Picking one of the crystals of space group P-3m1 by its Young's modulus

The question: which of 14 crystals of space group P-3m1 has a Young's modulus of 121.54 GPa, within 7.00 GPa? The Young's modulus is calculated with MACE-MPA-0+D3(BJ) in MACE, one candidate at a time.

The formation energy of every candidate is known from earlier calculations. Here they are.

| candidate | formation energy (eV/atom) |
|---|---|
| Sc2CdSnO6 | −2.48 |
| In2CdSnO6 | −1.56 |
| Mg2In2Te2S3 | −0.85 |
| Ba3Zr2TiO9 | −3.41 |
| SiSn3Se8 | −0.37 |
| LaScIn2O6 | −2.64 |
| Ba3HfTi2O9 | −3.41 |
| Sc2GaInO6 | −2.70 |
| TaAg3Sb2O9 | −1.44 |
| Ce2SnO6 | −2.99 |
| SrCa2S3 | −2.32 |
| Zr2Hf3Se10 | −1.37 |
| SrCa2Te3 | −1.72 |
| SrCaO2 | −3.09 |

We know something from earlier results. In crystals of space group P-3m1, the Young's modulus is mostly lower when the formation energy is higher. The search uses this. First candidate: Mg2In2Te2S3, with a Young's modulus of 41.72 GPa. Below the target, so we move to a lower formation energy. SrCa2Te3 (−1.72 eV/atom) yields 63.45 GPa. Too low. The next choice is SrCa2S3, whose formation energy is lower, at −2.32 eV/atom. Its result is 96.01 GPa. Linear estimate from the last two results: formation energy about −2.79 eV/atom. Closest remaining candidate Sc2GaInO6 (−2.70 eV/atom) gives 121.09 GPa. This is the crystal we wanted. No further candidates are needed.